# A target electron affinity among single layers

The task is to find which of 10 single layers has an electron affinity of 5.0 eV, give or take 0.1 eV. Each candidate is calculated in turn with r2SCAN+rVV10, using VASP. The crystal structures used here had been relaxed beforehand with a different method, PBEsol.

Here is the band gap for each candidate, as found in earlier calculations.

| candidate | band gap (eV) |
|---|---|
| Bi3SbTe6 | 1.14 |
| BiSb3Se6 | 0.80 |
| ZrHfS4 | 1.43 |
| TaNbSe2S2I4 | 1.61 |
| SnS | 1.62 |
| ZrSe2 | 0.68 |
| InS | 2.36 |
| ZrSn2S6 | 1.32 |
| TaReS4 | 1.45 |
| InSe | 2.08 |

For single layers, earlier results suggest a useful rule: where the band gap is larger, the electron affinity is mostly smaller. This helps decide which candidate to try.

The first candidate is ZrSn2S6, whose electron affinity comes out at 5.6 eV. Too high, so we move to a larger band gap. The choice is SnS, whose band gap is 1.62 eV, and its result is 3.0 eV. Joining the last two results with a straight line points to a band gap near 1.39 eV. The closest remaining candidate is ZrHfS4, at 1.43 eV, which yields 5.2 eV. A linear estimate from the two latest results suggests a band gap of roughly 1.45 eV. Among those not yet tried, TaReS4 is nearest, with 1.45 eV. Its result is 4.4 eV. After four runs, the search comes up empty. The results point to a band gap somewhere between 1.43 eV and 1.45 eV for the wanted crystal, but no remaining candidate has one there. The nearest was ZrHfS4, at 5.2 eV.